One of 8 crystals of space group P-4m2 that contain arsenic is to be found whose elastic constant C11 is 111.4 GPa, to within 1.0 GPa. PET-OMAD-S+D3(BJ) calculations in UPET 0.3.1 treat one candidate at a time. Earlier calculations give the mean nearest-neighbour distance of each candidate:

| candidate | mean nearest-neighbour distance (Å) |
|---|---|
| In2SbAs | 2.67 |
| GaAlAs2 | 2.43 |
| GaInAs2 | 2.49 |
| Al2AsP | 2.38 |
| Ga2AsP | 2.36 |
| Al2SbAs | 2.50 |
| In2AsP | 2.55 |
| Ga2SbAs | 2.49 |

Guide: among crystals of space group P-4m2 that contain arsenic, earlier results link a larger mean nearest-neighbour distance with a lower elastic constant C11 in most cases.

For In2SbAs, the first candidate, the elastic constant C11 is 89.1 GPa. Too low, so next a crystal with a smaller mean nearest-neighbour distance: In2AsP, at 2.55 Å. It gives 109.2 GPa. Since the value is too low, the next candidate has a smaller mean nearest-neighbour distance: Al2SbAs, with 2.50 Å. Result: 111.5 GPa. With this result the target 111.4 GPa is met, and this crystal is the answer.